This section determines, by MACE-MPA-0 calculations in MACE 0.3.16, the share of Si replaced by Ge for which the transverse speed of sound of ZrPtSi2 (Pmma) is 2.33 km/s, within 0.02 km/s. No settings other than 25, 50, 75 and 100 % are accessible to calculation.

Starting at 50 %, the calculation gives 2.40 km/s.

This value is too high, and a single run does not show which way to go. A second run is therefore made at 25 %, giving 2.54 km/s.

The next run reverses direction, to 75 %, as the last step moved away from the target. It gives 2.34 km/s.

This satisfies the tolerance. In total the search comprised three runs.

A complete list of the runs, in the order in which they were made, is given in the table below.

\begin{tabular}{lr}
\hline
share replaced (\%) & transverse speed of sound (km/s) \\
\hline
50 & 2.40 \\
25 & 2.54 \\
75 & 2.34 \\
\hline
\end{tabular}